Search over uniaxial strain along x for a given volume per atom of MoP (rock salt)

Using the unnamed code with PBEsol, a series of runs is made to locate the uniaxial strain along x at which the volume per atom of MoP (rock salt) matches 14.36 Å³ to within 0.02 Å³. It should be borne in mind that the workflow permits runs at -2.8, -2.14, 0 and +5.33 % alone.

The search begins at +5.33 %, where the value is 15.50 Å³. It is known that stretching a crystal usually gives it more volume. With the present value too high, the search therefore moves to 0 %, which returns 14.71 Å³.

On a linear estimate from the two most recent runs, the target lies near -2.36 %. A run at -2.14 %, the nearest available setting, gives 14.40 Å³. The change was in the right direction but too small. A run further along, at -2.8 %, gives 14.30 Å³. None of the available settings gives a result within tolerance. The nearest is -2.14 %, at 14.40 Å³. The target, 14.36 Å³, lies between the results for the neighbouring settings -2.8 % and -2.14 %, and a straight line between these reaches it at about -2.40 %.